Target lattice parameter a of Bi2SeO2 (I4/mmm): determination of the pressure

Calculations with PBE in VASP 6.6.1 determine the pressure at which the lattice parameter a of Bi2SeO2 (I4/mmm) comes to 3.890 Å, within 0.003 Å. The accessible settings are limited to 0, 1.5, 3 and 4.5 GPa.

Starting at 0 GPa gives 3.927 Å.

With the value too high and given that pressure usually shortens the lattice parameters, the next run uses 1.5 GPa. It gives 3.907 Å.

A linear estimate from the last two runs puts the target near 2.8 GPa. The closest setting available is 3 GPa, which gives 3.889 Å.

This meets the target within the tolerance, and no further runs are needed.